Adjustment of biaxial strain in the (110) plane to reach a specified band gap for TlClO4 (F-43m)

A target band gap of 5.061 eV for TlClO4 (F-43m), within 0.004 eV, is approached by varying the biaxial strain in the (110) plane, with each run computed using r2SCAN in GPAW. Structural relaxation was performed separately, using PBE, before the properties were computed. No settings other than 0, +0.75, +1.5 and +2.25 % were available for the calculations.

An initial run at 0 % yields 5.091 eV. The value from the first run at an extreme setting was found to be too high, which left settings on one side only. +1.5 % was taken next and gave 5.031 eV. The target is estimated at roughly +0.75 % by a straight line through the last two points. The calculation is performed at the nearest available setting, +0.75 %, giving 5.062 eV. The result falls within the tolerance, and the search was terminated at this point.